Target: a minimum direct gap of 3.26 eV for Li2HCl (R-3m), within 0.02 eV. Setting varied: thickness of a film with (11-20) faces. Each run is calculated with PBEsol in the unnamed code. The workflow accepts 5, 8.3, 11.6 and 15 Å as settings and no others.

A first calculation at 15 Å gives 3.68 eV.

With the first run at an end of the range and its value too high, only one direction is left to explore. The workflow continues with 11.6 Å: 3.59 eV.

The direction was right, the step too small. Continuing to 5 Å gives 3.26 eV.

That lies within the tolerance, which ends the search.